Target: an ionisation energy of 4.465 eV for ZnO (single layer), with a tolerance of 0.020 eV. We vary the biaxial strain in its plane and calculate each case with r2SCAN in VASP 6.6.1. Any run has to use one of 0, +0.75, +1.5 and +3 %. Settings in between are not available.

The first calculation is at 0 %, and it gives 4.241 eV. The first run used a setting at the end of the range. Its result was too low. Only settings on one side remain. The next run uses +0.75 %. It gives 4.351 eV.

Drawing a line through the last two points puts the target near +1.53 %. We take +1.5 %, the closest option, and get 4.457 eV. That is inside the tolerance. No further runs are needed.

The following table puts the runs described above side by side, in the sequence they were made.

```
strain (%)  ionisation energy (eV)
0                            4.241
0.75                         4.351
1.5                          4.457
```